For Pt (fcc), we want a mean nearest-neighbour distance of 2.745 Å (within 0.002 Å) and ask which pressure gives it. Calculations with MEAM in LAMMPS 22 Jul 2025 were used to find out. Our choice was restricted to the settings we could actually run, which were 0, 4, 8 and 16 GPa.

At 4 GPa, the result is 2.758 Å. Since pressure usually brings the atoms closer together and our value was too high, it made sense to try 8 GPa next. That run gave 2.746 Å. This meets the target of 2.745 Å within the tolerance, which ends the search.